Target: an effective electron mass of 1.125 mₑ, within 0.030 mₑ. The candidates are 13 crystals with the half-Heusler structure. Their effective electron mass is calculated one by one with LDA in Quantum ESPRESSO 7.5.

The band gap of every candidate is known from earlier calculations. It is listed below.

```
candidate  band gap (eV)
HfPtGe               1.2
ZrPtGe               1.3
HfPtSn               0.9
ZrPdGe               0.7
HfPdSn               0.4
NbFeAs               0.5
CaMgGe               0.7
ScNiAs               0.5
VCoSn                0.6
TiPdGe               0.8
TaCoSn               1.1
NbFeSb               0.5
HfNiSn               0.4
```

Among crystals with the half-Heusler structure, a larger band gap mostly goes with a larger effective electron mass. Earlier results show this. The choice of candidate follows from it.

First candidate: ScNiAs. The calculation gives 1.020 mₑ. Too low. The next pick is VCoSn, whose band gap is larger, at 0.6 eV. The result is 0.381 mₑ. Against the rule of thumb, VCoSn moved the value away from the target. The band gap does not settle everything. The search carries on. As the result falls short of the target, the next candidate has a larger band gap. HfPtGe (1.2 eV) yields 1.018 mₑ. A linear estimate from the last two results points to a band gap near 1.3 eV. The closest candidate left is ZrPtGe, with 1.3 eV. Its result is 1.123 mₑ. This crystal is the one sought. The search ends.